Search over biaxial strain in the (0001) plane for a given density in CdPb3S4 (R-3m)

At which biaxial strain in the (0001) plane does the density of CdPb3S4 (R-3m) reach 6.93 g/cm³, within 0.01 g/cm³? This is answered with SevenNet-0 calculations in SevenNet 0.13.0. The accessible settings are limited to 0, +1, +2 and +3 %, and no intermediate values can be run.

A first run at 0 % yields 7.05 g/cm³. So far the result is too high, and stretching a crystal usually lowers its density. This points to +1 % as the next setting, which yields 6.99 g/cm³. Next, a linear estimate through the last two runs gives about +2.0 %, so the run is made at +2 %, the nearest available. It gives 6.93 g/cm³. The search is complete, since this value is within the tolerance.